The question is which pressure brings the lattice parameter c of MgCd4O5 (Cm) to 8.483 Å, within 0.009 Å. Calculations with PET-OMAD-S+D3(BJ) in UPET 0.3.1 answer it. Runs are possible only at 0, 2.5, 5 and 10 GPa.

The first run, at 0 GPa, gives 8.559 Å.

So far the result is too high. Since pressure usually shortens the lattice parameters, the next setting is 2.5 GPa. It gave 8.507 Å.

The direction was right, the step too short. So the search continues to 5 GPa. The result is 8.464 Å.

The search finds no suitable setting. 2.5 GPa and 5 GPa are adjacent, and 8.483 Å lies between their results. Both miss the tolerance. The best of the two is 5 GPa, at 8.464 Å. A linear estimate places the target at about 3.9 GPa.

For reference, each run from the steps above is listed here in sequence.

```
pressure (GPa),c (Å)
0,8.559
2.5,8.507
5,8.464
```